We are looking for a crystal among 12 crystals of space group C2/m with a minimum direct gap of 1.94 eV, give or take 0.20 eV. Each candidate is calculated in turn with GLLB-SC in GPAW 26.7.0. The structures used here come from an earlier relaxation with PBE+D3(BJ). Known mean atomic mass of the candidates:

```
candidate  mean atomic mass (u)
YCl3                      48.81
MgCdS10                   38.11
ZrHfS4                    66.33
Mg2ZnCl6                  36.30
MoTeSe                   100.84
WMoS4                     68.01
BiSbS3                    85.38
ZnCdBr4                   82.90
MgCdCl4                   46.42
HfSnSe4                  102.18
GaTe                      98.66
ZrHfSe2S2                 81.96
```

Earlier results for crystals of space group C2/m show that those with a higher mean atomic mass mostly have a smaller minimum direct gap. We use that to pick the next candidate.

The first candidate, HfSnSe4, gives 1.34 eV. The result is below the target, so we move to a lower mean atomic mass and try MoTeSe, at 100.84 u. It gives 1.27 eV. MoTeSe does not follow the rule of thumb: its result moved away from the target. So the mean atomic mass is not everything, and we continue. To bring the value up, we choose a crystal with a lower mean atomic mass, namely GaTe (98.66 u). The result is 1.30 eV. Too low, so the next candidate should have a lower mean atomic mass. We take BiSbS3 (85.38 u) and get 1.31 eV. To bring the value up, we choose a crystal with a lower mean atomic mass, namely ZrHfSe2S2 (81.96 u). The result is 0.93 eV. For ZrHfSe2S2, the value went the wrong way despite the rule of thumb. Clearly the mean atomic mass does not tell the whole story, but we keep going. Since that falls short, we go for a lower mean atomic mass. WMoS4, with a mean atomic mass of 68.01 u, gives 1.94 eV. This is close enough to the target of 1.94 eV, so the search ends with this crystal after six runs.